# Search for a target density of states near the Fermi level among crystals that contain tungsten

Calculations with r2SCAN in the unnamed plane-wave code, carried out for one candidate at a time, are used to find which of 12 crystals that contain tungsten has a density of states near the Fermi level of 0.41 states/eV per atom within 0.02 states/eV per atom. The crystal structures were relaxed beforehand with PBEsol.

The table below lists the candidates together with their known mean atomic mass.

| candidate | mean atomic mass (u) |
|---|---|
| Ta2WMoN4 (Cm) | 87 |
| CrW2MoN4 (Cm) | 71 |
| Co3W3Si2GeSn (Pm) | 98 |
| NbWO5 (Amm2) | 51 |
| TaWMo3 (Cm) | 131 |
| ZrWC2 (P-6m2) | 75 |
| TiWO4 (Imm2) | 49 |
| PtW (R-3m) | 189 |
| WMo3C4 (Imm2) | 65 |
| RuW (R-3m) | 142 |
| WSiC2 (I-42d) | 59 |
| CoW2 (fluorite) | 142 |

Earlier calculations on crystals that contain tungsten indicate that mean atomic mass and density of states near the Fermi level mostly rise together: a higher mean atomic mass usually accompanies a higher density of states near the Fermi level. The candidates are chosen accordingly.

The first candidate is Co3W3Si2GeSn, with a density of states near the Fermi level of 0.56 states/eV per atom. The value lies above the target. The search therefore moves to ZrWC2, with a lower mean atomic mass of 75 u, and obtains 0.57 states/eV per atom. With ZrWC2, the result moves away from the target, which shows that the mean atomic mass is not all that counts. The search is continued. A result above the target calls for a crystal with a lower mean atomic mass. The next candidate, NbWO5 (51 u), gives 0.41 states/eV per atom. After three runs, the search ends with NbWO5, whose value of 0.41 states/eV per atom meets the target.